Which share of In replaced by Bi brings the lattice parameter a of InAgO2 (R-3m) to 3.6966 Å, within 0.0200 Å? PBE calculations in Quantum ESPRESSO give the answer. The only available settings are 0, 33.3, 66.7 and 100 %.

The search starts at 33.3 %, which gives 3.4430 Å.

The result is too low. To find the direction, a second run is made at 100 %, which gives 3.6928 Å.

This is within tolerance of the target, so the search ends.